Which of 15 crystals of space group Pmmn has a formation energy of -0.411 eV/atom, within 0.080 eV/atom? The formation energy is computed one candidate at a time with PET-OMAD-S in UPET. Earlier calculations give the mean nearest-neighbour distance of each candidate:

| candidate | mean nearest-neighbour distance (Å) |
|---|---|
| ScTaAlAs | 2.5960 |
| NaCd | 3.0430 |
| PtIr3 | 2.6917 |
| Hf2CN | 2.2583 |
| HfTiN2 | 2.1474 |
| ZrTiC2 | 2.1982 |
| ScGaN2 | 2.1270 |
| ScInN2 | 2.2376 |
| Ag3Sn | 2.9120 |
| CdSnSbI | 3.0612 |
| CdSnSbCl | 3.0092 |
| Hf2SiC | 2.3288 |
| ZrHfN2 | 2.2479 |
| ScAlN2 | 2.0723 |
| YScN2 | 2.2846 |

The choice uses a trend from earlier results for crystals of space group Pmmn: where the mean nearest-neighbour distance is larger, the formation energy is mostly higher too. First candidate Ag3Sn, result -0.047 eV/atom. Since the value is too high, the next candidate is PtIr3, whose mean nearest-neighbour distance is smaller (2.6917 Å). Result: 0.037 eV/atom. PtIr3 breaks the rule of thumb and moves away from the target. The mean nearest-neighbour distance isn't everything. Since the value is too high, the next candidate is ScTaAlAs, whose mean nearest-neighbour distance is smaller (2.5960 Å). Result: -0.379 eV/atom. That is the one, so no further candidates need to be checked.